My target is a density of 11.90 g/cm³ for CoPtO2 (R-3m), with a tolerance of 0.01 g/cm³. I vary the pressure and calculate each setting with PBEsol in VASP 6.6.1. My runs are restricted to 0, 1.5, 3, 4.5 and 6 GPa.

My first calculation was at 0 GPa. The result is 11.77 g/cm³. The value so far was too low. Since pressure raises the density, I moved to 1.5 GPa, on the side this points to, and obtained 11.84 g/cm³. Drawing a straight line through the last two results, I estimate the target at roughly 2.8 GPa. I ran the closest available setting, 3 GPa, and got 11.90 g/cm³. With that, the target of 11.90 g/cm³ is met within the tolerance, after three runs in total.

For reference, here are the runs from this report in the order in which I carried them out.

| pressure (GPa) | density (g/cm³) |
|---|---|
| 0 | 11.77 |
| 1.5 | 11.84 |
| 3 | 11.90 |